We want to find the pressure at which ScAlN2 (P4/mmm) has a density of 4.286 g/cm³, to within 0.008 g/cm³. The calculations use PBEsol in GPAW 26.7.0. Only the settings 0, 3, 6 and 9 GPa can actually be computed here.

We start at 0 GPa and get 4.175 g/cm³. The current value is too low. From physics, pressure raises the density, so the search moves on to 3 GPa. The result is 4.229 g/cm³. Going by a straight line through the two latest runs, the target sits at about 6.2 GPa. We run at 6 GPa and obtain 4.281 g/cm³. This is within tolerance: 4.281 g/cm³ at 6 GPa, found in three runs.